Calculations with PET-OMAD-S in UPET were run on one candidate at a time to find which of 9 crystals of space group I-42m that contain arsenic had a linear thermal expansion coefficient at 300 K of 6.66 ×10⁻⁶/K, within 0.80 ×10⁻⁶/K.

Values of bulk modulus for each candidate, taken from earlier calculations, were as follows.

```
candidate,bulk modulus (GPa)
Al4SbAs3,62.13
AlIn3As4,56.31
In4SbAs3,50.85
AlGa2InAs4,61.11
Na4MgZn3As4,36.91
Na4Mg3ZnAs4,34.14
GaAl3As4,66.39
In4AsP3,61.92
Ga4SbAs3,59.59
```

Candidates were picked using a trend seen in earlier results for crystals of space group I-42m that contain arsenic, where those with a higher bulk modulus mostly showed a smaller linear thermal expansion coefficient at 300 K.

AlIn3As4 was calculated first and gave 4.39 ×10⁻⁶/K.

Being too low, the value called for a crystal with a lower bulk modulus. In4SbAs3, at 50.85 GPa, was chosen and gave 6.58 ×10⁻⁶/K.

The tolerance was met with this crystal, and the search ended.